## HfSe2 (Pca2_1): share of Hf replaced by Ti needed for a given mean nearest-neighbour distance

Goal: find the share of Hf replaced by Ti at which the mean nearest-neighbour distance of HfSe2 (Pca2_1) reaches 2.6072 Å, within 0.0070 Å. Calculated with r2SCAN in VASP 6.6.1. We can compute at 0, 25, 50, 75 and 100 % and at no other settings.

Started at 0 %. Result: 2.6370 Å. The first run used the setting at one end of the range. Its value was too high. Only settings on one side are left, so 50 % is next. It gives 2.5665 Å. By a straight line through the last two points, the target lies at about 21 %. The run at 25 %, the closest setting available, gives 2.6040 Å. The result is within the tolerance. The search is finished after three runs.